We require the pressure that brings the minimum direct gap of Li2Te (antifluorite) to 3.1 eV (tolerance 0.1 eV). Runs were made with the unnamed code at the PBEsol level. Only the settings 0, 2, 4 and 6 GPa are available for calculation.

We began at 4 GPa, which gives 3.6 eV. The result exceeds the target, but one run cannot show the trend. A second run at 0 GPa gives 3.1 eV. This meets the target of 3.1 eV within tolerance. The search is complete after two runs.